**A crystal with the wanted volume per atom among crystals that contain tin**

Among 11 crystals that contain tin, I'm looking for one whose volume per atom comes to 12.52 Å³, within 0.60 Å³. Method: PBEsol in VASP 6.6.1, one candidate per run.

The mean atomic mass is already known for each candidate:

| candidate | structure | mean atomic mass (u) |
|---|---|---|
| Sr4ZrHf2SnO12 | P2/m | 55 |
| HgSnTeSe | P4/mmm | 131 |
| Cd3Ag3Sn2 | Pmm2 | 112 |
| SrTi2SnO6 | Amm2 | 40 |
| Si2Ge3Sn | Imm2 | 65 |
| VFe2Sn | Heusler | 70 |
| K2GeSnO4 | C2 | 42 |
| CuAuPd2Sn2 | P-3m1 | 118 |
| GeSnCO | R3m | 55 |
| Ge5SnPb4 | I-4 | 131 |
| BaSrHfSnO6 | P4_2/mmc | 62 |

For crystals that contain tin, previous results show the volume per atom is mostly larger where the mean atomic mass is higher. We use this to pick the next candidate.

I started with Ge5SnPb4, which gives a volume per atom of 30.94 Å³.

The result is above the target, so the next candidate should have a lower mean atomic mass. SrTi2SnO6 has 40 u and comes out at 12.14 Å³.

That matches the target of 12.52 Å³, and the search is done after two runs.